Identifying a crystal with the target elastic constant C33 among crystals that contain indium

Among 11 crystals that contain indium, we look for one with an elastic constant C33 of 168.3 GPa within 10.0 GPa, calculating candidates one at a time with PET-OMat-S+D3(BJ) in UPET. Values of mean nearest-neighbour distance for all candidates, taken from earlier calculations, are as follows.

```
candidate   structure  mean nearest-neighbour distance (Å)
GaInS2         P6_3mc                                 2.45
GaInN2           P3m1                                 2.00
InS             P-6m2                                 2.54
ScInN2            R3m                                 2.11
GaInS2           P3m1                                 2.44
Ga2InP3        P6_3mc                                 2.39
Ga3InSe2S2       P3m1                                 2.46
AlGaIn2Sb4      P-4m2                                 2.72
Y2Sc3In2N7        R3m                                 2.30
In2TeSe          P3m1                                 2.76
Ga3InAs4        P-4m2                                 2.49
```

Since earlier results for crystals that contain indium show that a larger mean nearest-neighbour distance mostly goes with a lower elastic constant C33, the choice follows this trend. We start with GaInN2, whose elastic constant C33 comes out as 298.7 GPa. Being too high, the result calls for a larger mean nearest-neighbour distance. Y2Sc3In2N7, with 2.30 Å, gives 336.3 GPa. Against the rule of thumb, Y2Sc3In2N7 moved the result away from the target. The mean nearest-neighbour distance is evidently not the only factor, and the search goes on. A larger mean nearest-neighbour distance should lower the result, so AlGaIn2Sb4 (2.72 Å) is calculated next, giving 62.1 GPa. A straight line through the last two points gives a mean nearest-neighbour distance of about 2.56 Å. We take InS, whose mean nearest-neighbour distance of 2.54 Å is nearest among those left, and obtain 40.1 GPa. The result for InS moved away from the target, against the rule of thumb, so the mean nearest-neighbour distance is not all that counts. The search continues. Being too low, the result calls for a smaller mean nearest-neighbour distance. Ga2InP3, with 2.39 Å, gives 163.3 GPa. This crystal matches the target of 168.3 GPa within tolerance and is the one sought, found after five runs.